The question is which biaxial strain in the (0001) plane gives TiTaW2Mo4 (R-3m) a volume per atom of 16.095 Å³, with a tolerance of 0.010 Å³. Runs with SevenNet-0 in SevenNet settle it. The setting must come from the list -1, -0.5, 0, +0.5 and +1 %, as these are the only values at which a run is possible.

We start the search at 0 %, which gives 16.210 Å³. So far the value is too high. Given that stretching a crystal usually gives it more volume, the search turns to −0.5 %, where the calculation yields 16.156 Å³. Drawing a straight line through the last two results, we expect the target at about −1.06 %. The nearest setting we can use is −1 %, which yields 16.099 Å³. This lies within the tolerance, and the search ends after three runs.